**Matching a wanted band gap among sheets that contain gallium**

The search covers 11 sheets that contain gallium. The goal is a band gap of 2.159 eV, within 0.090 eV. One by one, candidates get a PBE calculation in VASP. Past calculations have worked out the mean nearest-neighbour distance for each of these crystals. The table below collects them.

```json
[
  {"candidate": "Ga2TeSe2", "mean nearest-neighbour distance (Å)": 2.6445},
  {"candidate": "Ga2Ge2S5", "mean nearest-neighbour distance (Å)": 2.5336},
  {"candidate": "Ga2In2TeS3", "mean nearest-neighbour distance (Å)": 2.4760},
  {"candidate": "GaGeTe", "mean nearest-neighbour distance (Å)": 2.5463},
  {"candidate": "GaCl3", "mean nearest-neighbour distance (Å)": 2.3990},
  {"candidate": "MnGaBiTe4", "mean nearest-neighbour distance (Å)": 2.8692},
  {"candidate": "Ga4Te3S", "mean nearest-neighbour distance (Å)": 2.5273},
  {"candidate": "Ga6SeS5", "mean nearest-neighbour distance (Å)": 2.3713},
  {"candidate": "NbGaSe2S2", "mean nearest-neighbour distance (Å)": 2.4095},
  {"candidate": "ScGa2SbTe4Se2", "mean nearest-neighbour distance (Å)": 2.7562},
  {"candidate": "NbGaTe2Se2", "mean nearest-neighbour distance (Å)": 2.6242}
]
```

A rule of thumb guides the next pick. In earlier results for sheets that contain gallium, those with a larger mean nearest-neighbour distance mostly have a smaller band gap.

Ga2TeSe2 comes first. It gives 0.000 eV. That is too low. So the next crystal should have a smaller mean nearest-neighbour distance. We pick Ga6SeS5, with 2.3713 Å. It gives 2.201 eV. So the search has found its crystal. It took two runs.